Selecting a crystal by Debye temperature from a set of crystals of space group Pm-3m that contain selenium

Consider 10 crystals of space group Pm-3m that contain selenium. Using PET-OMat-S in UPET, we calculate the Debye temperature candidate by candidate until one reaches 241.58 K within 6.00 K. For each candidate we already know the mean atomic mass, as shown in the following table.

| candidate | mean atomic mass (u) |
|---|---|
| Pb4Se3S | 137.2 |
| La4Se3S | 103.1 |
| K3SeF | 43.1 |
| MgPb3Se4 | 120.2 |
| Ba4Se3S | 102.3 |
| Sn3PbSe4 | 109.9 |
| Zn4TeSe3 | 78.3 |
| Mg3ZnSe4 | 56.8 |
| Li8SeS3 | 19.2 |
| Sr4TeSe3 | 89.4 |

For crystals of space group Pm-3m that contain selenium, earlier results indicate that mean atomic mass and Debye temperature mostly run against each other. A higher mean atomic mass tends to mean a smaller value of Debye temperature, and we let this steer the search.

Beginning with Sn3PbSe4, we find 202.73 K. We are below the target and therefore move to a lower mean atomic mass. For Sr4TeSe3, at 89.4 u, we find 243.03 K. We have therefore found the crystal we were looking for, after two runs in total.